The task is to find, among 12 crystals that contain iodine, one with a maximum zone-centre phonon frequency without LO shift of 66.47 cm⁻¹ (within 8.00 cm⁻¹). Candidates are calculated one by one using SevenNet-l3i5 in SevenNet.

We have the mean nearest-neighbour distance for all candidates from earlier calculations. They are listed here.

```
candidate          structure  mean nearest-neighbour distance (Å)
GaCu2IN2               I-4m2                                 2.18
LiCuI2                P4/mmm                                 2.91
Y2I2NCl                P-4m2                                 2.87
Gd2I2NCl               P-4m2                                 2.89
Cs2HfI3Br3               R3m                                 3.04
Mg2SnPI3              P4/mmm                                 2.93
RbPbI3      cubic perovskite                                 3.44
Cs2GeSnI6               P4/m                                 3.25
SrZrI2                 P-3m1                                 3.15
Mg4AsI5                P-62m                                 2.73
KTlI2                  P-3m1                                 3.58
KMnI3               P6_3/mmc                                 3.13
```

Earlier results for crystals that contain iodine show that those with a larger mean nearest-neighbour distance mostly have a lower maximum zone-centre phonon frequency without LO shift. We use this to choose the next candidate. For GaCu2IN2, the first candidate, the calculation gives 408.81 cm⁻¹. That is above the target. A crystal with a larger mean nearest-neighbour distance should help, so RbPbI3 (3.44 Å) is next, giving 69.05 cm⁻¹. This is the crystal we were looking for, so the search stops here.